Finding a crystal with a chosen shear modulus among crystals that contain barium

The task is to pick from 11 crystals that contain barium the one whose shear modulus comes within 3 GPa of 30 GPa. Calculations with SevenNet-l3i5 in SevenNet 0.13.0 are run for one candidate at a time.

The table below lists, for each candidate, the volume per atom obtained in earlier calculations.

```json
[
  {"candidate": "Ba2CuO2F", "structure": "R-3m", "volume per atom (Å³)": 22.7},
  {"candidate": "BaZr2PbO6", "structure": "Pmm2", "volume per atom (Å³)": 15.4},
  {"candidate": "BaHf2SnO6", "structure": "Pmm2", "volume per atom (Å³)": 14.7},
  {"candidate": "Ba3MgP2O", "structure": "P4/mmm", "volume per atom (Å³)": 32.7},
  {"candidate": "Ba3Zr2SnO9", "structure": "Cmmm", "volume per atom (Å³)": 15.2},
  {"candidate": "RbBaFe4As4", "structure": "Cmmm", "volume per atom (Å³)": 20.3},
  {"candidate": "Ba3TiNb2O9", "structure": "P-3m1", "volume per atom (Å³)": 14.0},
  {"candidate": "BaTiSnPbO6", "structure": "Aem2", "volume per atom (Å³)": 15.5},
  {"candidate": "BaCaZr2O6", "structure": "P4/mmm", "volume per atom (Å³)": 14.9},
  {"candidate": "BaMg2Bi2", "structure": "P-3m1", "volume per atom (Å³)": 35.2},
  {"candidate": "Ba2TaGaO6", "structure": "Fm-3m", "volume per atom (Å³)": 13.6}
]
```

For crystals that contain barium, earlier results indicate that volume per atom and shear modulus mostly run against each other. A larger volume per atom tends to mean a smaller value of shear modulus, and we let this steer the search. We start with Ba3TiNb2O9, for which the calculation gives 79 GPa. Since the result is too high, we choose Ba2CuO2F, whose volume per atom of 22.7 Å³ is larger. The calculation gives 11 GPa. A linear estimate from the last two points places the target at a volume per atom of roughly 20.3 Å³. We therefore take RbBaFe4As4 (20.3 Å³), the nearest of those left, and obtain 28 GPa. This crystal is therefore the one we were looking for.